Which volume per atom gives HfN (zinc blende) a pressure of -1 GPa, within 1 GPa? We address this with PBE0 calculations in VASP. Calculations are available only at 13.906, 14.497, 14.793, 15.089 and 15.385 Å³.

The first run, at 14.793 Å³, gives -5 GPa. The current result is too low. It is known that a smaller volume means a higher pressure. This points to 13.906 Å³, which yields 9 GPa. The last two runs define a straight line. This line meets the target at about 14.54 Å³. We use 14.497 Å³, the nearest available setting, and obtain -1 GPa. With this result inside the tolerance, the search stops.